We search 14 crystals that contain chlorine for a longitudinal speed of sound of 4.524 km/s within 0.090 km/s, running PET-MAD-S 1.6 in UPET 0.3.1 on one candidate after another. Earlier calculations give the mean nearest-neighbour distance of each candidate, as listed below.

<table>
<tr><th>candidate</th><th>structure</th><th>mean nearest-neighbour distance (Å)</th></tr>
<tr><td>TlHgCl3</td><td>cubic perovskite</td><td>2.84</td></tr>
<tr><td>Cs2PtCl6</td><td>Fm-3m</td><td>2.63</td></tr>
<tr><td>Li4AgCl5</td><td>I4/mmm</td><td>2.53</td></tr>
<tr><td>Cs2AgAsCl6</td><td>Fm-3m</td><td>2.77</td></tr>
<tr><td>Sr2Pb2Bi3Cl3</td><td>Cm</td><td>3.04</td></tr>
<tr><td>KClF4</td><td>I4/mcm</td><td>1.98</td></tr>
<tr><td>KSr2AsCl2</td><td>P-6m2</td><td>3.13</td></tr>
<tr><td>ScV2N2Cl</td><td>P-6m2</td><td>2.06</td></tr>
<tr><td>Cs2InAgClF5</td><td>I4mm</td><td>2.38</td></tr>
<tr><td>Rb12IBr10Cl</td><td>C2/m</td><td>3.54</td></tr>
<tr><td>Cs3RbCl4</td><td>Im-3m</td><td>3.55</td></tr>
<tr><td>TiZnCl6</td><td>R-3</td><td>2.37</td></tr>
<tr><td>Cs2NaScCl6</td><td>Fm-3m</td><td>2.76</td></tr>
<tr><td>Ba4H3Cl4F</td><td>I-42m</td><td>2.84</td></tr>
</table>

Within crystals that contain chlorine, a larger mean nearest-neighbour distance mostly means a lower longitudinal speed of sound, as earlier results show. This trend steers the selection. The first candidate is ScV2N2Cl, with a longitudinal speed of sound of 7.608 km/s. To bring the value down, we pick a crystal with a larger mean nearest-neighbour distance, KSr2AsCl2 at 3.13 Å. It gives 3.682 km/s. That is too low, so the next candidate has a smaller mean nearest-neighbour distance: TlHgCl3, at 2.84 Å. It gives 2.977 km/s. Contrary to the guiding rule, TlHgCl3 lands further from the target. The mean nearest-neighbour distance does not decide the outcome alone, and we go on. To raise the value, we pick a crystal with a smaller mean nearest-neighbour distance, TiZnCl6 at 2.37 Å. It gives 4.462 km/s. That value meets the target, which identifies this crystal and ends the search.